The aim is to find, among 13 crystals of space group P3m1 that contain sulfur, one with a band gap of 0.26 eV (tolerance 0.05 eV). Candidates are calculated one by one using PBE+D3(BJ) in ABINIT.

For reference, the mean atomic mass of every candidate is given below.

| candidate | mean atomic mass (u) |
|---|---|
| Ga4TeSe2S | 75 |
| In8Se5S3 | 88 |
| In4TeSeS2 | 91 |
| BiSbS2 | 99 |
| Sn4Se3S5 | 73 |
| Al2SeS | 41 |
| Ga4Se3S | 68 |
| GaTlSeS | 96 |
| AlGa3Te2SeS | 75 |
| Al3Ga5S8 | 43 |
| GeSnSeS3 | 61 |
| Ga4In4Se5S3 | 77 |
| Al2Ga2Te2SeS | 70 |

The choice was guided by earlier results for crystals of space group P3m1 that contain sulfur: where the mean atomic mass is higher, the band gap is mostly smaller.

The search begins with Al2SeS, whose band gap comes out at 1.18 eV.

To bring the value down, a candidate with a higher mean atomic mass is needed. Ga4In4Se5S3, whose mean atomic mass is 77 u, gives 0.59 eV.

Draw a straight line through the last two results. It reaches the target near a mean atomic mass of 97 u. The closest remaining candidate is GaTlSeS (96 u), and it gives 0.18 eV.

Taking the last two results as points on a straight line places the target at a mean atomic mass near 92 u. With 91 u, In4TeSeS2 is the nearest remaining candidate. It gives 0.24 eV.

The result lies within the tolerance, which makes this the crystal being looked for.